Which pressure gives SiGeO4 (P2_1) the wanted lattice parameter c

Calculations with PBEsol in Quantum ESPRESSO serve to determine the pressure at which SiGeO4 (P2_1) reaches a lattice parameter c of 4.975 Å, within 0.010 Å. The accessible settings are limited to 0, 2, 4 and 8 GPa, and no intermediate values can be run.

Starting at 0 GPa, the result is 5.096 Å. It is known that pressure usually shortens the lattice parameters. With the current value too high, the search moves to 2 GPa, and the run returns 5.014 Å. The last step went the right way but not far enough, so the next run is at 8 GPa, further on. It gives 4.857 Å. Using a straight line through the last two runs, the estimate is about 3.5 GPa. The nearest setting, 4 GPa, yields 4.948 Å. Results for the neighbouring settings 2 GPa and 4 GPa lie on either side of the target of 4.975 Å, and both miss the tolerance. Closest is 4 GPa, which gives 4.948 Å. A linear estimate between the two puts the target at about 3.2 GPa.